Out of 10 crystals that contain osmium, the search looks for one with a formation energy of -0.48 eV/atom ± 0.10 eV/atom. Each candidate is calculated in turn with PBE+U in VASP 6.6.1. For reference, the volumes per atom of the candidates, taken from earlier calculations, are as follows.

| candidate | structure | volume per atom (Å³) |
|---|---|---|
| FeOs2O6 | P2_1/c | 11.0 |
| Eu6Ga16Os7 | Fm-3m | 18.6 |
| GdGa3Os | Pm-3m | 18.1 |
| La4Cr2Os4O19 | I222 | 12.9 |
| Co2Os2O7 | Fd-3m | 11.3 |
| GdOsB2 | Pnma | 12.8 |
| EuFe10Os2 | Immm | 13.4 |
| Mg2MnOsO6 | P2_1/c | 10.6 |
| Y2CoOsO7 | Imma | 12.1 |
| Eu2Tl10Os3 | P4/mbm | 24.6 |

The choice of candidate is guided by earlier results for crystals that contain osmium: where the volume per atom is larger, the formation energy is mostly higher as well.

For Mg2MnOsO6, the first crystal calculated, the formation energy is -2.19 eV/atom. Since the result is below target, GdGa3Os is chosen for its larger volume per atom of 18.1 Å³. It gives -0.45 eV/atom. As the result falls within the tolerance, this crystal is the one the search was for.